The pressure required for the minimum direct gap of Y8Te3SO8 (P4/mmm) to reach 1.70 eV, within a tolerance of 0.01 eV, is located by a series of PBE runs in FLEUR. The geometries used here were obtained from an earlier relaxation with PBEsol. Calculations were restricted to 0, 2, 4 and 8 GPa.

An initial run at 0 GPa yields 1.64 eV. The value from the first run at an extreme setting was found to be too low, which left settings on one side only. 2 GPa was taken next and gave 1.67 eV. Linear estimation based on the last two runs gives a setting of about 4.0 GPa. The run at 4 GPa, the closest available, results in 1.70 eV. The target of 1.70 eV is thus met within the tolerance, and no further runs were required.